This search determined the thickness of a film with (11-20) faces at which the ionisation energy of AlInP2 (P3m1) equalled 5.73 eV within 0.02 eV, using HSE06@PBE in GPAW. The geometries used here came from an earlier relaxation with PBEsol. At no setting other than 6, 10, 14 and 18 Å was a run possible.

The run at 10 Å came first and gave 5.86 eV. With the result too high and no direction yet known, the next run was placed at 6 Å. It gave 6.02 eV. With the change in the wrong direction, the search went to the other side, to 14 Å. The result was 5.73 eV. With this value inside the tolerance, the search was complete after three runs.